We search 8 crystals of space group R-3m for a volume per atom of 8.4 Å³, with a tolerance of 0.4 Å³. Candidates are calculated one by one using PBEsol in Quantum ESPRESSO 7.5.

The mean atomic mass needs no new calculation. Its values for all candidates are:

| candidate | mean atomic mass (u) |
|---|---|
| AlSb | 74.37 |
| KGaO2 | 35.20 |
| Mg6As3P | 40.16 |
| Hf2CN | 95.75 |
| LiAlO2 | 16.48 |
| Ge2Pb3Te5 | 140.49 |
| Zn2TeSe | 84.33 |
| MgGeP2 | 39.72 |

Earlier results for crystals of space group R-3m suggest a rule. Those with a higher mean atomic mass mostly show a larger volume per atom, and this steers the choice.

We start with MgGeP2 and obtain a volume per atom of 17.5 Å³. The value is too high. LiAlO2, with a lower mean atomic mass of 16.48 u, comes next and gives 8.1 Å³. This crystal meets the target of 8.4 Å³, and the search stops here.